The task is to find, among 11 crystals of space group Cmmm, one with a bulk modulus of 228.2 GPa within 7.0 GPa. The bulk modulus is calculated with SevenNet-l3i5 in SevenNet, candidate by candidate. For each candidate, the mean nearest-neighbour distance from earlier calculations is listed below.

| candidate | mean nearest-neighbour distance (Å) |
|---|---|
| W2MoO9 | 1.93 |
| PtRuO4 | 1.99 |
| Ge4TeSe3 | 2.85 |
| MgZnSe2 | 2.51 |
| KLiTa2O6 | 2.14 |
| Na7InO4 | 2.31 |
| MnAl4NiRu2 | 2.56 |
| Sn4TeSe3 | 3.04 |
| Pb4TeSe3 | 3.12 |
| ZrTi2C | 2.15 |
| MnGeO4 | 1.91 |

In earlier results for crystals of space group Cmmm, the bulk modulus is mostly lower where the mean nearest-neighbour distance is larger. This is used to pick candidates.

Starting with KLiTa2O6, we obtain a bulk modulus of 135.8 GPa.

Below target. The next candidate, MnGeO4, has a smaller mean nearest-neighbour distance of 1.91 Å and gives 229.2 GPa.

The target of 228.2 GPa is met, and the search ends with this crystal.